Which of 9 films with (001) faces has an electron affinity of 4.74 eV, to within 0.10 eV? The electron affinity is calculated for one candidate at a time, with WC in SIESTA. The geometries come from an earlier relaxation with PBE.

For each candidate the band gap is known from earlier work, and the values are shown below.

```
candidate        crystal structure    film  band gap (eV)
K2Au2GeSe4(001)               Fddd  11.8 Å          1.498
YN(001)                  rock salt   9.8 Å          0.185
Na4SnS4(001)               P-42_1c   3.5 Å          2.198
TiO2(001)                   P2_1/c   7.5 Å          2.794
ZnSnO3(001)                   C2/m   7.6 Å          1.647
CrO2(001)                 P4_2/mnm   5.8 Å          0.600
SrCuO2(001)                   Cmcm   8.0 Å          0.529
In2WO6(001)               P4_2/mnm  14.5 Å          1.103
Mg2ZnO3(001)                  Immm   9.1 Å          1.460
```

Among films with (001) faces, a larger band gap has mostly gone with a larger electron affinity in earlier results. This helps us decide which candidate to try.

The search begins with YN(001), for which the result is 2.73 eV. This is too low, so the next candidate should have a larger band gap: K2Au2GeSe4(001), with 1.498 eV. It gives 3.24 eV. The result is below the target, so we move to a crystal with a larger band gap. We choose TiO2(001) (2.794 eV), which gives 4.77 eV. This is the crystal we were looking for, so the search stops here.